# Which of the crystals that contain lead has the wanted band gap

Target band gap: 0.670 eV, within 0.100 eV. Candidates: 11 crystals that contain lead. Calculated one by one, HSE06, VASP 6.6.1. Geometry came from an earlier relaxation with PBEsol, not with the method used here. Known mean atomic mass for each candidate:

```
candidate      structure  mean atomic mass (u)
Pb3Te2Se            P3m1                   159
Pb3TeSeS            I4mm                   143
Cd2PbS3             Imm2                    88
Ca2TiPbO6           I4/m                    43
VPb2BiO6          P4/mmm                    77
K8TiPbO8              P1                    39
Ti4Pb2O9F2          C2/m                    46
TiFe2PbO6             R3                    46
ZnPbAsP             P3m1                    95
Pb6SeS5            P-3m1                   124
ZnCoCu4Pb2Se8       Amm2                    89
```

Among crystals that contain lead, earlier results link a higher mean atomic mass to a smaller band gap in most cases. The choice follows this. First candidate: K8TiPbO8. Band gap: 3.416 eV. The value is too high. With a higher mean atomic mass of 124 u, Pb6SeS5 is next and gives 0.733 eV. So this crystal meets the target of 0.670 eV. Search finished after two runs.